Search among crystals that contain gallium for a target minimum direct gap

Among 11 crystals that contain gallium, the search looks for a minimum direct gap of 3.38 eV, allowing 0.20 eV. Each candidate is calculated separately with HSE06@PBE in GPAW. The geometries had been relaxed with PBE before the present calculations. The following table gives the mean atomic mass of each candidate, known before the search.

| candidate | structure | mean atomic mass (u) |
|---|---|---|
| Ga2O3 | Pbcn | 37.5 |
| Ga3SbAsP | Imm2 | 72.8 |
| LiGaF4 | R-3m | 25.4 |
| Al2Ga2SiO8 | C2/m | 26.9 |
| Ga3AlAs4 | Amm2 | 67.0 |
| Ga2InP3 | Cmc2_1 | 57.9 |
| Ga3AlN4 | P3m1 | 36.5 |
| Al5GaN6 | R3 | 24.1 |
| Ga5In3P8 | P3m1 | 58.8 |
| Al2GaInSb4 | Cm | 90.7 |
| Al2Ga3InP6 | Pm | 47.0 |

Among crystals that contain gallium, a higher mean atomic mass has mostly gone with a smaller minimum direct gap in earlier results. The search uses this as a guide. For Al2Ga3InP6, the first candidate, the minimum direct gap is 2.24 eV. Since the value is below the target, the search moves to a lower mean atomic mass. Ga3AlN4, at 36.5 u, yields 3.39 eV. The search ends with this crystal.